Screening crystals that contain cadmium by minimum direct gap

Which of 8 crystals that contain cadmium has a minimum direct gap of 0.8 eV, within 0.1 eV? I calculate the minimum direct gap with PBE in CP2K 2026.2, one candidate at a time. The crystal structures had been relaxed with PBEsol before these calculations.

I already have the mean atomic mass for every candidate, as listed here.

```
candidate	structure	mean atomic mass (u)
MgCd3Sn2O8	Pm	51.92
CdZnS2	P3m1	60.48
V2Cd2O7	C2/m	39.88
Mg5CdO6	C2/m	27.49
ZnCdSi2O6	R3	33.00
Mg3CdHgSe4S	Pm	73.39
Cd3Te3O10	P2_1	55.00
Cd2GeSnO6	R3	51.22
```

In earlier results for crystals that contain cadmium, the minimum direct gap mostly falls as the mean atomic mass rises, so a higher mean atomic mass points to a smaller minimum direct gap. I picked candidates on that basis. The first candidate is MgCd3Sn2O8, with a minimum direct gap of 1.0 eV. That is too high, so I take a crystal with a higher mean atomic mass next: CdZnS2, with 60.48 u. It gives 1.4 eV. Contrary to the rule of thumb, CdZnS2 took the value further from the target. The mean atomic mass clearly does not decide everything, and I go on. Since the value is above the target, I choose Mg3CdHgSe4S, whose mean atomic mass is higher at 73.39 u. Its result is 0.7 eV. So this crystal is the one I was looking for, found after three runs.